Locating a crystal with a set band gap on the k-point mesh among crystals that contain arsenic

Which of 9 crystals that contain arsenic has a band gap on the k-point mesh of 0.62 eV, within 0.05 eV? Candidates are run in turn with PBE+U in VASP 6.6.1. Gaps under 0.1 eV are given as zero.

Earlier calculations give the following values of formation energy for the candidates.

```json
[
  {"candidate": "Cs2Fe2As2O9 (P-1)", "formation energy (eV/atom)": -1.879},
  {"candidate": "FeCoAs2O8 (C2)", "formation energy (eV/atom)": -1.547},
  {"candidate": "Ca9EuZn5As10 (Cm)", "formation energy (eV/atom)": -0.982},
  {"candidate": "GdNi9As5 (P6_3/mmc)", "formation energy (eV/atom)": -0.398},
  {"candidate": "RbFeAs3O9 (P-6c2)", "formation energy (eV/atom)": -1.753},
  {"candidate": "Eu3Ga2As4 (C2/c)", "formation energy (eV/atom)": -0.867},
  {"candidate": "Li20Gd2ErAs6 (Fm-3m)", "formation energy (eV/atom)": -0.410},
  {"candidate": "GdFe4As2 (P4_2/mnm)", "formation energy (eV/atom)": -0.412},
  {"candidate": "NiCu2As2O7 (C2/c)", "formation energy (eV/atom)": -1.285}
]
```

In earlier results for crystals that contain arsenic, formation energies and band gaps on the k-point mesh mostly moved in opposite directions: a higher formation energy, a smaller band gap on the k-point mesh. This trend guides the selection here.

The search begins with Eu3Ga2As4, for which the result is 0.34 eV. Since the result is below target, Ca9EuZn5As10 is chosen for its lower formation energy of -0.982 eV/atom. It gives 0.60 eV. That matches the target of 0.62 eV, so this crystal is the one sought. The search is complete after two runs.